### Crystals of space group Imma screened for a given volume per atom

The task was to find which of 10 crystals of space group Imma had a volume per atom of 27.75 Å³, within 0.50 Å³. The volume per atom was calculated with PET-MAD-S 1.6 in UPET for one candidate at a time.

For all candidates, the mean atomic mass was available in advance, as listed in the following table.

| candidate | mean atomic mass (u) |
|---|---|
| Zr3TiN2 | 58.26 |
| CaZn2 | 56.95 |
| ZrAlCu | 60.58 |
| BaZn2 | 89.36 |
| ZrHfS4 | 66.33 |
| Pb2TeSe | 155.24 |
| Zr2CN | 52.12 |
| ZrSnS4 | 56.36 |
| MoSnS4 | 57.15 |
| MgF2 | 20.77 |

We used a trend seen in earlier results for crystals of space group Imma: a higher mean atomic mass mostly went with a larger volume per atom. The search began with Pb2TeSe. Its volume per atom was calculated as 32.45 Å³. Because the last result was too high, ZrHfS4, with a lower mean atomic mass of 66.33 u, was calculated next and gave 23.55 Å³. The result was below the target, and we moved to a higher mean atomic mass with BaZn2 (89.36 u), which gave 27.81 Å³. This crystal met the requirement, and no further candidates were checked.